For Sc (hcp), the question is which pressure gives a c-axis product of resistivity and mean free path of 5.003 ×10⁻¹⁶ Ω m², with a tolerance of 0.007 ×10⁻¹⁶ Ω m². The runs use r2SCAN in the unnamed code. Calculations are available only at 0, 1.5, 3 and 4.5 GPa.

The search begins at 1.5 GPa, which gives 5.047 ×10⁻¹⁶ Ω m². The result lies above the target. Since one run cannot show the direction, a second one is made at 4.5 GPa. It yields 4.942 ×10⁻¹⁶ Ω m². By a linear estimate from the last two runs, the target lies at about 2.8 GPa. The closest setting that can be used is 3 GPa, and it gives 5.002 ×10⁻¹⁶ Ω m². The result is within the tolerance, and with that the search is complete after three runs.